We search among 8 crystals of space group I-4 that contain sulfur for one whose band gap equals 1.26 eV to within 0.06 eV. Each candidate is calculated in turn, using PBEsol in GPAW 26.7.0. The table below lists, for each candidate, the formation energy obtained in earlier calculations.

```
candidate  formation energy (eV/atom)
Ga4SeC2S                       -0.089
MgZn4S5                        -0.942
Al4SeC2S                       -0.481
GaCdSbS4                       -0.385
In4SeC2S                        0.168
AlGaCdS4                       -0.840
ZnAl2S4                        -1.022
ZnHgSnS4                       -0.447
```

For crystals of space group I-4 that contain sulfur, earlier results suggest that the formation energy and the band gap tend to move in opposite directions: a higher formation energy mostly comes with a smaller band gap. This guides the choice of candidates.

1. For the first candidate, Al4SeC2S, the band gap is found to be 1.36 eV.
2. That result is too high, so a crystal with a higher formation energy comes next: ZnHgSnS4, whose formation energy is -0.447 eV/atom. It gives 1.23 eV.

This crystal is therefore the one the search was looking for.